We used GPAW with PBEsol to work out which biaxial strain in the (0001) plane gave Ta2C (CdI2 type) a maximum zone-centre phonon frequency without LO shift of 674.7 cm⁻¹, allowing 3.0 cm⁻¹ either way. Only the settings -2, -1, 0, +1 and +2 % are admissible for the calculations.

We started at -2 % and got 693.7 cm⁻¹. That first run, at the outermost setting, gave a value that was too high. Nothing lay past it, so we went the other way to -1 %, and the result was 681.4 cm⁻¹.

The linear estimate from the last two runs put the target at about -0.5 %, so we went to 0 %, the nearest available setting. That gave 668.2 cm⁻¹. We had bracketed 674.7 cm⁻¹ between the neighbouring settings -1 % and 0 %, but both results missed it by more than the tolerance. 0 % was the closer, with 668.2 cm⁻¹. If we drew a straight line between the two, it met the target at around -0.5 %.